**Finding a crystal with a target minimum direct gap among films with (010) faces**

Among 10 films with (010) faces, we look for a minimum direct gap of 2.0 eV within 0.1 eV, calculating one candidate after another with PBEsol in Quantum ESPRESSO.

Earlier calculations give the mean nearest-neighbour distance of each candidate:

```json
[
  {"candidate": "Y2AlGaN4(010)", "crystal structure": "Cm", "film": "7.0 Å", "mean nearest-neighbour distance (Å)": 1.950},
  {"candidate": "Y2Sc2InN5(010)", "crystal structure": "Immm", "film": "7.0 Å", "mean nearest-neighbour distance (Å)": 2.255},
  {"candidate": "MgGeN2(010)", "crystal structure": "Pna2_1", "film": "10.0 Å", "mean nearest-neighbour distance (Å)": 1.879},
  {"candidate": "PbSO3(010)", "crystal structure": "P2_1/m", "film": "8.0 Å", "mean nearest-neighbour distance (Å)": 1.736},
  {"candidate": "TaAlO4(010)", "crystal structure": "Pbcn", "film": "11.3 Å", "mean nearest-neighbour distance (Å)": 1.839},
  {"candidate": "HfTiO4(010)", "crystal structure": "P2_1/m", "film": "5.8 Å", "mean nearest-neighbour distance (Å)": 1.850},
  {"candidate": "LiYO2(010)", "crystal structure": "P2_1/c", "film": "12.2 Å", "mean nearest-neighbour distance (Å)": 1.963},
  {"candidate": "Hg5Te4Se(010)", "crystal structure": "Cm", "film": "6.8 Å", "mean nearest-neighbour distance (Å)": 2.719},
  {"candidate": "Al3Ga2P4N(010)", "crystal structure": "Cm", "film": "5.6 Å", "mean nearest-neighbour distance (Å)": 2.150},
  {"candidate": "AlIn2P3(010)", "crystal structure": "Cc", "film": "6.1 Å", "mean nearest-neighbour distance (Å)": 2.401}
]
```

Earlier results for films with (010) faces show that those with a larger mean nearest-neighbour distance mostly have a smaller minimum direct gap. This guides the choice of candidates.

The first candidate is Y2AlGaN4(010), and its minimum direct gap comes out as 1.6 eV. The result falls short of the target. We move to a smaller mean nearest-neighbour distance and take HfTiO4(010) (1.850 Å), which yields 4.2 eV. This is too high, so the next candidate has a larger mean nearest-neighbour distance: MgGeN2(010), with 1.879 Å. It gives 2.2 eV. Status: no match found. The rule guiding the search, together with the results so far, puts the required mean nearest-neighbour distance between 1.879 Å and 1.950 Å. None of the candidates not yet computed lies there. Closest result: MgGeN2(010), with 2.2 eV.